Finding the pressure that gives PtSe2 (CdI2 type) the wanted density

For PtSe2 (CdI2 type), we search for the pressure that gives a density of 10.12 g/cm³, within 0.01 g/cm³. Each run uses PBE+D3(BJ) in GPAW 26.7.0. We pick the answer from 0, 0.5, 1, 1.5 and 2 GPa, because those are the only settings we can run.

Starting at 0 GPa, we obtain 9.90 g/cm³.

So far the result is too low. We know that pressure raises the density, so the next run uses 0.5 GPa and gives 9.98 g/cm³.

From the last two runs, a linear estimate gives about 1.37 GPa. The nearest setting we can use is 1.5 GPa, and it gives 10.12 g/cm³.

That is within the tolerance, so no further runs are needed.